### Transverse strain of LaYAl2O6 (I-42m) as a function of strain along [100] under uniaxial stress

This search looks for the strain along [100] under uniaxial stress that gives LaYAl2O6 (I-42m) a transverse strain of -0.15 %, with a tolerance of 0.04 %. All runs use PBEsol in Quantum ESPRESSO 7.5. Runs are available only at -1.6, -0.8, +0.8 and +1.6 %.

The run at -1.6 % comes first and gives 0.37 %. It is known that a crystal that is stretched in one direction usually shrinks across it. The value so far being too high, -0.8 % was chosen next and gave 0.18 %. By a straight line through the two latest values, the target lies at about +0.59 %. At +0.8 %, the nearest setting, the result is -0.17 %. This is within the tolerance. The search ends after three runs.